At which biaxial strain in the (0001) plane would the minimum direct gap of SiC (P3m1) come to 2.983 eV, within 0.004 eV? We answered this with PBEsol runs in the unnamed code. The available runs covered 0, +1.2, +2.4 and +3.6 % and no other settings.

Starting at 0 %, we obtained 3.013 eV. With the first run at one end of the range and its value too high, the remaining settings all lay on one side. We ran +2.4 % next and obtained 2.981 eV. That result lay close enough to the target of 2.983 eV, so no further runs were made.